Bulk modulus of crystals of space group P4mm: search for a target value

This search looked among 10 crystals of space group P4mm for one with a bulk modulus of 48.30 GPa, within 7.00 GPa, calculating one candidate after another with PET-OMat-S in UPET 0.3.1.

Values of the volume per atom from earlier calculations are given below for all candidates.

| candidate | volume per atom (Å³) |
|---|---|
| Ce2AlCo2As | 19.7 |
| CuAgIrRu | 14.6 |
| Ti4CoNiCu2 | 13.9 |
| TiAlNiCu | 13.3 |
| Ta3Nb4Ru7 | 16.2 |
| RbTi2PC | 23.7 |
| TaWMo2N2 | 12.3 |
| NiPtSiGe | 14.1 |
| Al3AgPtRh | 15.0 |
| Na2Zn2SeC | 18.3 |

Earlier results for crystals of space group P4mm showed that those with a larger volume per atom mostly had a lower bulk modulus. This guided the choice of candidates.

1. The search began with CuAgIrRu, which gave 172.41 GPa.
2. The result was too high. Next came Ce2AlCo2As, with a larger volume per atom of 19.7 Å³, which gave 57.67 GPa.
3. Being too high, the result pointed to a larger volume per atom. RbTi2PC (23.7 Å³) was calculated next and gave 48.45 GPa.

This was the crystal that was sought, and the search stopped after three runs.